The task is to find, among 15 crystals that contain arsenic, a crystal whose transverse speed of sound is 2.51 km/s to within 0.06 km/s. Each candidate is calculated in turn with PET-OMat-S, using UPET. Earlier calculations already give the mean nearest-neighbour distance for each candidate, as listed in the following table.

```
candidate,structure,mean nearest-neighbour distance (Å)
TiNbAsC,R3m,2.315
In3AgAs2Te2,P-4m2,2.731
Cd2Sn2As3P,C2,2.610
Ni2AsP,P-6m2,2.375
Al2Ga3As4P,Cm,2.445
GaAs,wurtzite,2.489
Li4Zn4As3P,P-43m,2.537
Li2NiAs2,Cmcm,2.527
Al5InAs4P2,Pmm2,2.458
In5As4P,R3m,2.649
Al3Ga2As2N3,Cm,2.128
MnRhBiAs,P3m1,2.600
In5SbAs4,I-4m2,2.707
Ga4SbAs3,Amm2,2.514
Al2InSbAs2,Imm2,2.569
```

The choice of candidates is guided by earlier results for crystals that contain arsenic, in which a larger mean nearest-neighbour distance mostly comes with a lower transverse speed of sound. We start with MnRhBiAs, whose transverse speed of sound comes out as 1.64 km/s. The result lies below the target. Following the rule of thumb, we pick a crystal whose mean nearest-neighbour distance is smaller, namely Ni2AsP (2.375 Å), and obtain 2.65 km/s. A straight line through the last two results puts the target at a mean nearest-neighbour distance of about 2.406 Å. Of the candidates left, Al2Ga3As4P is closest, at 2.445 Å. It gives 3.09 km/s. Against our expectation, the result for Al2Ga3As4P moved away from the target, a reminder that the mean nearest-neighbour distance is only a rough guide. The search continues. Because the value is above the target, we look for a larger mean nearest-neighbour distance and take Al2InSbAs2 (2.569 Å). Its result is 2.53 km/s. This is the crystal we wanted, found after four runs.